The task is set for Hf2CoNi2Si4 (Imm2). At which pressure does its lattice parameter c come to 10.899 Å, within 0.080 Å? Calculations with PBE in CP2K 2026.2 are used to answer this. The runs are limited to 0, 3, 6 and 12 GPa.

First, 0 GPa is tried. It gives 11.157 Å. 6 GPa is chosen next. The reason is that the current value is too high and pressure usually shortens the lattice parameters. The run at 6 GPa gives 9.524 Å. The target lies between the results at 0 GPa and 6 GPa. So 3 GPa is tried next, between them. It gives 10.954 Å. With this, the tolerance is met after three runs. No further runs are made. For exactly 10.899 Å, about 3.12 GPa would be needed. This is found by interpolation between the runs.